At which biaxial strain in the (0001) plane does the density of TlSe (P6_3/mmc) come to 7.024 g/cm³, within 0.006 g/cm³? Calculations with r2SCAN, run in VASP, are used to settle this. Runs are possible only at the following settings: -0.5, 0, +0.5 and +1 %.

At -0.5 %, the starting point, the result is 7.122 g/cm³. The value obtained so far is too high. Because stretching a crystal usually lowers its density, the search moves to +0.5 %, which gives 7.028 g/cm³. With this, the target of 7.024 g/cm³ is met within the tolerance, and no further runs are needed.